Which of 14 crystals that contain antimony reaches a Debye temperature of 203.7 K, within 9.0 K? Candidates are calculated one after another with MACE-MPA-0 in MACE 0.3.16. Mean atomic mass is already known for each candidate:

```json
[
  {"candidate": "K2SrSb2O7", "structure": "I4/mmm", "mean atomic mass (u)": 43},
  {"candidate": "BaMg2Sb2", "structure": "P-3m1", "mean atomic mass (u)": 86},
  {"candidate": "Ga3In2Sb5", "structure": "R3m", "mean atomic mass (u)": 105},
  {"candidate": "Ta2SbAsO8", "structure": "P1", "mean atomic mass (u)": 57},
  {"candidate": "LaYSb2", "structure": "R-3m", "mean atomic mass (u)": 118},
  {"candidate": "GaIn4Sb5", "structure": "Imm2", "mean atomic mass (u)": 114},
  {"candidate": "KSbO2", "structure": "R-3m", "mean atomic mass (u)": 48},
  {"candidate": "Al2GaSb2As", "structure": "Imm2", "mean atomic mass (u)": 74},
  {"candidate": "K2NbSbO6", "structure": "Fm-3m", "mean atomic mass (u)": 39},
  {"candidate": "Ga2B2Sb3As", "structure": "Pm", "mean atomic mass (u)": 75},
  {"candidate": "MoSb", "structure": "CsCl type", "mean atomic mass (u)": 109},
  {"candidate": "AlCuSb2P2", "structure": "C2", "mean atomic mass (u)": 66},
  {"candidate": "In4SbAs3", "structure": "P-43m", "mean atomic mass (u)": 101},
  {"candidate": "AlGa2SbAs2", "structure": "Pm", "mean atomic mass (u)": 73}
]
```

In earlier results for crystals that contain antimony, the mean atomic mass and the Debye temperature mostly move in opposite directions. A candidate with a higher mean atomic mass is therefore expected to have a lower Debye temperature.

1. The first candidate is K2SrSb2O7, with a Debye temperature of 419.9 K.
2. In4SbAs3 follows, chosen for its higher mean atomic mass of 101 u. Result: 197.6 K.

The target is met within the tolerance, and this crystal ends the search.